# Screening of crystals that contain yttrium for a target value of volume per atom

This search concerns 12 crystals that contain yttrium, of which one with a volume per atom within 0.20 Å³ of 11.93 Å³ is to be found. Each candidate is evaluated separately in SevenNet with SevenNet-l3i5. The mean atomic mass of each candidate is already known and is listed below.

```
candidate           mean atomic mass (u)
LaYNb2O8 (C2)                         45
YAl5N6 (P3m1)                         26
YH2F (P6/mmm)                         27
Y4PClO4 (C2/m)                        49
YScAlN3 (P2_1)                        34
YRu3Si2 (P6/mmm)                      75
Y3ScO6 (R3)                           41
Ba2YAg3O6 (P4/mmm)                    65
YScO3 (P3m1)                          36
Y2TaPO8 (Cm)                          43
Ce2LuYO6 (P3m1)                       64
YScAl4 (Pmma)                         40
```

For crystals that contain yttrium, earlier results indicate that the volume per atom is mostly larger where the mean atomic mass is higher. The candidates are chosen on this basis.

YH2F was calculated first and yielded 14.11 Å³. As the last result is too high, YAl5N6, with a lower mean atomic mass (26 u), was calculated next and gave 11.80 Å³. The result lies within the tolerance, and the crystal is taken as the one that was looked for.